## Tuning the Young's modulus of KI (rock salt) through the share of K replaced by Li

The aim of this part of the work was to locate the share of K replaced by Li for which the Young's modulus of KI (rock salt) equals 17 GPa within a tolerance of 1 GPa. The calculations were carried out with PET-OMAD-S in UPET 0.3.1. Since runs are possible only at 0, 25, 75 and 100 %, the answer is restricted to these values.

The first calculation, at 100 %, gives 37 GPa. With the first run at the edge of the range giving too high a value, the search could continue in one direction only, and the run at 75 % then gave 25 GPa.

The direction of the last step was correct, but its size was insufficient. A run further along, at 25 %, gives 17 GPa. The result is thus within the tolerance, and the search concluded after three runs in total.